**Picking a crystal by its minimum direct gap from films with (11-20) faces that contain sulfur**

We search 8 films with (11-20) faces that contain sulfur for one with a minimum direct gap of 1.752 eV, allowing 0.070 eV either way. Each candidate is calculated on its own, with AM05 in SIESTA 5.4.2. Earlier calculations give us the mean nearest-neighbour distance of every candidate, listed here:

```
candidate           crystal structure                   film  mean nearest-neighbour distance (Å)
ZnHgS2(11-20)                     R3m                  4.0 Å                               2.3287
ZnCd2SeS2(11-20)                 P3m1                  4.1 Å                               2.3928
NaBiSeS(11-20)                    R3m                  6.1 Å                               2.7213
Cd2SeS(11-20)                    P3m1                  4.2 Å                               2.5042
Hg2TeS(11-20)                     R3m                  4.4 Å                               2.5617
Cd3Hg3Te2S4(11-20)                  –  7 Å, S at the surface                               2.6367
KYS2(11-20)                      R-3m                  6.1 Å                               2.7634
Zn3Cd2S5(11-20)                   R3m                  7.8 Å                               2.3415
```

For films with (11-20) faces that contain sulfur, a larger mean nearest-neighbour distance mostly goes with a smaller minimum direct gap, as earlier results show. That helps us decide which candidate to try.

The first candidate is ZnHgS2(11-20), which gives 2.315 eV. That is too high, so next we try a crystal with a larger mean nearest-neighbour distance: Cd2SeS(11-20), whose mean nearest-neighbour distance is 2.5042 Å. It gives 2.521 eV. The result for Cd2SeS(11-20) moved away from the target, against the rule of thumb. So the mean nearest-neighbour distance does not decide everything here, and we carry on with the search. To bring the value down, we go to a crystal with a larger mean nearest-neighbour distance: Cd3Hg3Te2S4(11-20), at 2.6367 Å. This gives 0.753 eV. If we draw a straight line through the last two results, the target falls at a mean nearest-neighbour distance of about 2.5618 Å. The closest remaining candidate is Hg2TeS(11-20) (2.5617 Å), which gives 1.741 eV. This crystal meets the target of 1.752 eV, so no more candidates need to be checked. In total the search took four runs.